Screening crystals that contain silicon for a wanted band gap

Among 11 crystals that contain silicon, the goal is a band gap of 13.4 eV, within 0.2 eV. Candidates are calculated individually with G0W0@r2SCAN using VASP 6.6.1. All structures used here come from an earlier relaxation with r2SCAN.

The mean atomic mass is already known for every candidate, as listed below.

| candidate | structure | mean atomic mass (u) |
|---|---|---|
| Ga2SiSe | I-42d | 61.6 |
| BaSi2 | Pnma | 64.5 |
| TiSi3O8 | Cmmm | 21.7 |
| Ga4SiGeSe2 | I-4 | 67.2 |
| Si4GeC5 | P3m1 | 24.5 |
| Li2SiF6 | P321 | 17.3 |
| Cu2HgSiSe2S2 | Fmm2 | 72.2 |
| Si4Ge | C2/m | 37.0 |
| CdCu2SiS4 | I-42m | 49.5 |
| Li4SiGeS6 | P1 | 26.7 |
| Cu2HgSiSeS3 | Cm | 66.4 |

Among crystals that contain silicon, the earlier results show a trend: a higher mean atomic mass mostly comes with a smaller band gap. This tells us where to look.

For the first calculation I took TiSi3O8. The result is 4.2 eV. Too low, so the next choice is Li2SiF6, whose mean atomic mass is lower at 17.3 u. The result is 13.5 eV. So this is the one, and the search ends after two runs.